### The thickness of a film with (100) faces needed for a chosen ionisation energy in SiO2 (P4_2/mnm)

For SiO2 (P4_2/mnm), which thickness of a film with (100) faces brings the ionisation energy to 10.423 eV, within 0.010 eV? We calculate it with PBE0@PBE, using GPAW. The atoms sit where a prior PBE relaxation put them. Only 4.2, 6.4, 8.5 and 10.6 Å are possible settings for a run here.

We start at 10.6 Å and get 10.377 eV.

The first run used a setting at the end of the range. Its result was too low. Only settings on one side remain. The next run uses 8.5 Å. It gives 10.428 eV. That is inside the tolerance. No further runs are needed.